This search varies the biaxial strain in the (11-20) plane for TaNbC (P3m1). The target is an in-plane stress of 8.436 GPa, give or take 2.000 GPa. The calculations use PBEsol in Quantum ESPRESSO 7.5. Calculations can be done for -3, -1.5, +1.5 and +3 % and for no other setting.

At -3 %, the first run yields -17.030 GPa.

The current value is too low. The next setting follows from physics, because more stretching needs more tensile stress. We choose +1.5 %. It yields 7.296 GPa. The tolerance is met, so the search ends. It took two runs in total.